**Which of the crystals of space group P2_13 that contain silicon has the wanted Young's modulus**

Question: which of these 8 crystals of space group P2_13 that contain silicon reaches a Young's modulus of 44.81 GPa, within 8.00 GPa? I answer it by calculating candidates one by one with PET-OMat-S in UPET 0.3.1. From earlier calculations, the candidates have the following mean nearest-neighbour distances.

| candidate | mean nearest-neighbour distance (Å) |
|---|---|
| IrSi | 2.467 |
| OsSi | 2.372 |
| CoSi | 2.306 |
| MnSi | 2.290 |
| PdSi | 2.586 |
| RhSi | 2.499 |
| FeSi | 2.266 |
| NiSi | 2.360 |

Earlier results for crystals of space group P2_13 that contain silicon show that those with a larger mean nearest-neighbour distance mostly have a lower Young's modulus. I use this to choose the next candidate.

1. I begin with CoSi and get a Young's modulus of 295.81 GPa.
2. The value is too high, so the next candidate is PdSi, with a larger mean nearest-neighbour distance of 2.586 Å. It yields 44.12 GPa.

The result is within the tolerance, so this is the crystal I wanted.